We sought the pressure at which the maximum zone-centre phonon frequency without LO shift of RuMo (WC type) reaches 159.2 cm⁻¹, within 1.0 cm⁻¹, using r2SCAN calculations in VASP 6.6.1. Runs are available at 0, 2.5, 5 and 7.5 GPa and at no other settings.

We began at 0 GPa, which yields 145.0 cm⁻¹. An undershoot at the very first run, which used the outermost setting, leaves a single direction open. Moving one step in that direction, to 2.5 GPa, gives 152.5 cm⁻¹. The last two values, joined by a straight line, point to about 4.7 GPa. Since 5 GPa is the closest available setting, it was used next and gives 159.7 cm⁻¹. As this falls within the tolerance, the search stops, having taken three runs in total.